Matching a target elastic constant C44 across crystals of three elements

Which of 12 crystals of three elements has an elastic constant C44 of 157.6 GPa, within 6.0 GPa? We calculate the elastic constant C44 one candidate at a time with PET-OMat-S in UPET. We start from the mean nearest-neighbour distance of each candidate, which earlier calculations provide. These values appear in the table below.

| candidate | structure | mean nearest-neighbour distance (Å) |
|---|---|---|
| VMoC | P3m1 | 2.0561 |
| FeAgPd6 | P4/mmm | 2.7351 |
| Zn2NiHg | P4/mmm | 2.6025 |
| TiTaC2 | P4/mmm | 2.2026 |
| Al3As2P | I-4m2 | 2.4392 |
| Cr6GaPb | Pm-3 | 2.2238 |
| NaHgBr2 | R-3m | 3.0728 |
| Hf3VN4 | Pm-3m | 2.2357 |
| MnNiTe2 | R-3m | 2.7261 |
| ScIn3O6 | R3 | 2.1271 |
| Ga3B2N5 | I-4m2 | 1.7700 |
| Al4GaP5 | R3m | 2.3838 |

We choose candidates using a trend from earlier results for crystals of three elements: where the mean nearest-neighbour distance is larger, the elastic constant C44 is mostly lower. We begin with Cr6GaPb and obtain an elastic constant C44 of 56.1 GPa. This is too low, so we move to a crystal with a smaller mean nearest-neighbour distance: Ga3B2N5, with 1.7700 Å. It gives 161.0 GPa. This crystal meets the target of 157.6 GPa, so the search ends after two runs.